# Identification of a crystal with a specified shear modulus among crystals of space group P2_1/c that contain sulfur

Among 10 crystals of space group P2_1/c that contain sulfur, one with a shear modulus of 100 GPa, within 3 GPa, is sought. The shear modulus is calculated for one candidate at a time at the PET-OMAD-S level with UPET 0.3.1.

Below, the candidates are given with the volume per atom known from earlier calculations.

```
candidate  volume per atom (Å³)
ZrS2                       19.8
FeAsS                      13.9
RuAsS                      15.9
HfS2                       19.4
MgBeS4                     16.0
OsAsS                      16.2
Pt5S4                      16.4
PdSeS                      20.2
Ca2ZrSnS6                  21.6
TaInSe2S2                  21.1
```

Among crystals of space group P2_1/c that contain sulfur, a lower shear modulus has mostly been found together with a larger volume per atom in earlier work. The selection is guided accordingly.

The search begins with FeAsS, for which a shear modulus of 111 GPa is calculated. The result lies above the target, and the next candidate is therefore RuAsS, whose volume per atom is larger at 15.9 Å³. A value of 101 GPa is obtained. This result is within the tolerance, so this crystal was identified as the one sought.